At what biaxial strain in the (001) plane does HfWO4 (Pmn2_1) have a density of 10.010 g/cm³, within 0.020 g/cm³? WC runs in SIESTA 5.4.2 are used to find out. The available settings are -1.2, 0, +1.2 and +2.4 %, and nothing in between can be run.

The first run, at −1.2 %, gives 10.047 g/cm³. So far the result is too high, and stretching a crystal usually lowers its density. That points to +1.2 %, which gives 9.904 g/cm³.

The target lies between the results at −1.2 % and +1.2 %. So 0 %, between them, comes next. It gives 9.969 g/cm³. Between −1.2 % and 0 %, two neighbouring settings, the result passes 10.010 g/cm³. Neither is close enough. −1.2 % is nearest, with 10.047 g/cm³. By a straight line, the target would be reached at about −0.6 %.